The aim was a film height of 5.535 Å for InTe (single layer), to within 0.006 Å, by adjusting the biaxial strain in its plane. The calculations used PW91 in GPAW. Please keep in mind that only -1, 0, +1 and +2 % can be computed. Intermediate settings are not accessible.

At 0 %, the calculation gives 5.577 Å. Because the result is too high and the trend is not yet known, I ran a second calculation at -1 %. The result was 5.620 Å. Drawing a straight line through the two most recent points puts the target near +1.0 %, so the next run is at +1 %, the closest setting available, and it yields 5.534 Å. The target is met at +1 %, where the calculation gives 5.534 Å. In total, three runs were made.